For MgScAg2 (Heusler), the mean nearest-neighbour distance depends on biaxial strain in the (110) plane. Which value gives 2.7728 Å, within 0.0060 Å? PET-OMAD-S calculations in UPET 0.3.1 decide. The choice of settings is fixed. Calculations can be done at -3.6, -2.4, -1.2 and 0 %, and at no other values.

The search begins at 0 %, with a result of 2.8807 Å. We know that stretching a crystal usually moves its atoms apart. The current value is too high. This points to -1.2 % as the next setting. The result is 2.8429 Å.

Next comes a linear estimate. The last two runs point to about -3.4 %. At -3.6 %, the closest setting, the result is 2.7687 Å. It meets the tolerance. In total the search took three runs.